Target: change in volume per atom of 1.41 % (tolerance 0.20 %). Candidates: 13 point defects in crystals that contain arsenic. Method: PBE, GPAW 26.7.0, one candidate per run.

For each candidate, the distance to the site's neighbours from earlier calculations is listed below.

```
candidate     crystal structure                      defect  mean distance to neighbours (Å)
AlGa7As5P3                   Pm                    14.3% Si                             2.43
In4As3P                    Pmm2                    16.7% Te                             2.93
BAs                 zinc blende  Sb-doped, cell of 32 atoms                             2.22
Ga3AlAs4                   P3m1  Hg-doped, cell of 32 atoms                             2.63
AlGa3InAs5                  R3m  Fe-doped, cell of 30 atoms                             2.42
Ga2InBiAs2                 P3m1  Te-doped, cell of 24 atoms                             2.86
Al2In2Sb2AsP               Pmm2                      25% Sn                             2.78
GaAl3As4                  P-4m2  Zn-doped, cell of 32 atoms                             2.48
NbAsP                      C2/m                     16.7% W                             2.65
Ga4InAs5                    R3m  Sb-doped, cell of 30 atoms                             2.72
ZnSnAsP                    Pmm2                      25% Si                             2.51
In2AsP                    P2_13                      25% Te                             2.97
AlGaSbAs                   P3m1                    11.1% Si                             2.45
```

Trend used for selection, valid for point defects in crystals that contain arsenic: a larger distance to the site's neighbours usually goes with a larger change in volume per atom, according to earlier results.

Al2In2Sb2AsP with 25% Sn is calculated first. Result: 3.96 %. Above target. A candidate with a smaller distance to the site's neighbours is taken: ZnSnAsP with 25% Si, distance to the site's neighbours = 2.51 Å, giving −0.71 %. Linear estimate from the last two results: distance to the site's neighbours ≈ 2.63 Å. Nearest remaining candidate: Hg-doped Ga3AlAs4 (2.63 Å), result 1.30 %. The crystal sought has been found, after three runs.